Target: a band gap of 1.04 eV, within 0.20 eV. The candidates are 11 crystals of space group P3m1. Their band gap is calculated one by one with HSE06 in VASP. Relaxation of the structures was done first, with PBE. The mean atomic mass of every candidate is already known. It is listed below.

| candidate | mean atomic mass (u) |
|---|---|
| MgNiO2 | 29 |
| Si3Ge13 | 64 |
| SnPb2Se2S | 121 |
| Hg4TeSeS2 | 134 |
| HfTi3O8 | 38 |
| ScAl3N4 | 23 |
| ZrPbSbN | 109 |
| Ba2SrTi3O9 | 43 |
| Be2Cd2HgSe5 | 84 |
| Al3Ga3SbP5 | 47 |
| In3AsPN | 77 |

The candidates are crystals of space group P3m1. For such crystals of space group P3m1, earlier results link a higher mean atomic mass with a smaller band gap in most cases. The choice relies on this link.

The opening candidate is Ba2SrTi3O9, with a result of 3.84 eV. Too high. The next pick is Be2Cd2HgSe5, whose mean atomic mass is higher, at 84 u. The result is 0.91 eV. This is the crystal sought. The search is complete.